**Which of the crystals that contain aluminium had the shear modulus we wanted**

Among 10 crystals that contain aluminium, we looked for a crystal whose shear modulus came to 39.02 GPa, to within 3.00 GPa, running PBE in Quantum ESPRESSO 7.5 for one candidate at a time.

From earlier calculations we already had the formation energy of each candidate, listed below.

| candidate | structure | formation energy (eV/atom) |
|---|---|---|
| Ba2NbAlO6 | P4/mmm | −2.870 |
| Al2RhIr | P4/mmm | −1.002 |
| Al2GaInN4 | Pm | −0.733 |
| Al4SbAs2P | Cm | −0.410 |
| Sc3AlN4 | Pm-3m | −1.629 |
| K2AlAgCl6 | Fm-3m | −1.523 |
| Al4SbAsP2 | R3m | −0.426 |
| Al3Rh | Cu3Au type | −0.493 |
| Al4RhIr3 | Im-3m | −0.962 |
| AlGa2SbAs2 | I-4m2 | −0.304 |

We relied on a trend from earlier results for crystals that contain aluminium: a higher formation energy mostly came with a lower shear modulus. The first candidate was AlGa2SbAs2, and its shear modulus came out as 35.49 GPa. Since the result was below the target, we moved to a lower formation energy and took Al4SbAs2P (−0.410 eV/atom), which gave 37.97 GPa. So this was the crystal we had been looking for.